# Which of the crystals that contain tin has the wanted maximum zone-centre phonon frequency without LO shift

The task is to find which of 12 crystals that contain tin has a maximum zone-centre phonon frequency without LO shift of 776.2 cm⁻¹, within 30.0 cm⁻¹. The maximum zone-centre phonon frequency without LO shift is calculated for one candidate at a time with PET-OMat-S in UPET.

The table below lists the volume per atom of every candidate, as known from earlier calculations.

```
candidate,structure,volume per atom (Å³)
Ge3SnS4,Cmmm,21.3
HgSn2Se3,P-3m1,26.8
MgSn3S4,Pm-3m,23.6
InPd6Sn,Fm-3m,16.5
Re6GeSnC2,P4/mmm,14.1
Si4GeSn2C5,P3m1,14.0
HoFe2Sn2,I4/mmm,20.3
Co4AgPdSn2,R3m,15.0
Y2CuSnS6,P-6m2,23.9
NiCuPdSn,Pmm2,14.7
GeSn2C7,Imm2,11.9
CoAuSn2,P3m1,20.1
```

In earlier results for crystals that contain tin, the maximum zone-centre phonon frequency without LO shift has mostly been lower where the volume per atom is larger, so the volume per atom serves as a guide for picking candidates. Our first calculation, for GeSn2C7, gives a maximum zone-centre phonon frequency without LO shift of 1084.2 cm⁻¹. Since the value is too high, we pick InPd6Sn, whose volume per atom is larger at 16.5 Å³. The calculation gives 196.9 cm⁻¹. Fitting a straight line to the last two results places the target at a volume per atom of about 13.5 Å³. Si4GeSn2C5, at 14.0 Å³, is the closest of those left, and its result is 827.7 cm⁻¹. The linear estimate from the last two results is a volume per atom of about 14.2 Å³. We take Re6GeSnC2, the nearest candidate left with 14.1 Å³, and obtain 797.0 cm⁻¹. This is the crystal the search was looking for.